Matching a required ionisation energy within a set of films with (010) faces

This search looked for a crystal among 9 films with (010) faces whose ionisation energy was 6.381 eV to within 0.100 eV. Each candidate was calculated separately with HSEsol in VASP. Structural relaxation had been done earlier with HSE06, and those structures were used as input. The following values of band gap, one per candidate, came from earlier calculations.

| candidate | crystal structure | film | band gap (eV) |
|---|---|---|---|
| Al4GaAsP4(010) | Cm | 5.8 Å | 1.0 |
| InAlN2(010) | Pna2_1 | 13.3 Å | 2.5 |
| Ga2O3(010) | Pbcn | 10.0 Å | 2.6 |
| Mg6Se5S(010) | C2/m | 5.7 Å | 1.0 |
| Al4Sb2AsP(010) | Cm | 10.4 Å | 1.2 |
| KTlO(010) | C2/m | 7.2 Å | 2.1 |
| NbAlO4(010) | P2_12_12 | 4.9 Å | 4.1 |
| Sr2MgSb2(010) | Cmc2_1 | 8.8 Å | 1.3 |
| CaAl2O4(010) | P2_1/m | 9.4 Å | 5.4 |

Among films with (010) faces, a larger band gap had mostly gone with a higher ionisation energy in earlier results, and the choice was guided by this.

The search began with Al4Sb2AsP(010), whose ionisation energy came out as 5.599 eV. The result was below the target, so the next candidate had a larger band gap. This was KTlO(010) (2.1 eV), which gave 4.059 eV. Against the rule of thumb, the value for KTlO(010) lay further from the target, so band gap was not all that counted. More candidates followed. Since the last result fell short of the target, CaAl2O4(010) was tried next, as its band gap of 5.4 eV was larger. It gave 6.412 eV. This crystal was accepted as the one sought, which ended the search.